Search over the pressure for a target density of AlCuI3Br (Cm)

I wanted to know at which pressure the density of AlCuI3Br (Cm) would come to 5.436 g/cm³, within 0.020 g/cm³. This was worked out with PBE+D3(BJ) calculations in GPAW. The only settings at which runs could be carried out were 0, 0.5, 1 and 1.5 GPa.

The first setting tried was 0 GPa, and the result was 5.190 g/cm³.

At this point the value was too low. From physics, pressure raises the density. Following this, 1 GPa was run next and gave 5.439 g/cm³.

As this was close enough to 5.436 g/cm³, the search was finished.